**Which of the crystals of space group P-4m2 has the Debye temperature we are after**

Here is the search for a Debye temperature of 422.21 K, within 10.00 K, among 12 crystals of space group P-4m2. Each candidate was calculated in turn with PET-OMAD-S in UPET. From calculations done before, the mean nearest-neighbour distance of each candidate is as follows:

```
candidate   mean nearest-neighbour distance (Å)
Na2MgZnAs2                                 2.76
Cd2TeSe                                    2.69
Mg2AgAuSb2                                 2.78
Zn2TeSe                                    2.51
Zn2SO                                      2.09
Al3InP4                                    2.39
SiGe2Pb                                    2.51
Si5Ge3                                     2.38
SiGe2Sn                                    2.48
Hg2TeSe                                    2.71
Ga2AsN                                     2.13
AlInP2                                     2.42
```

To choose, I relied on what earlier results show for crystals of space group P-4m2: where the mean nearest-neighbour distance is larger, the Debye temperature is mostly lower.

I started with Zn2TeSe, which gave 242.47 K.

Too low, so I picked Ga2AsN, whose mean nearest-neighbour distance of 2.13 Å is smaller. Its result was 425.34 K.

This one fits, and the search ended after two runs.